This record follows a search for the biaxial strain in the (0001) plane that brings the mean nearest-neighbour distance of CoCu6Pt (P-6m2) to 2.5620 Å, within 0.0020 Å. All runs used PBE in VASP. Calculations are available only at the following settings: -1.5, -0.75, 0, +0.75 and +1.5 %.

The search begins with a run at 0 %. The result is 2.5759 Å. We know that stretching a crystal usually moves its atoms apart. With the value too high, the next run uses -0.75 % and gives 2.5613 Å. This meets the target within the tolerance. In total the search took two runs.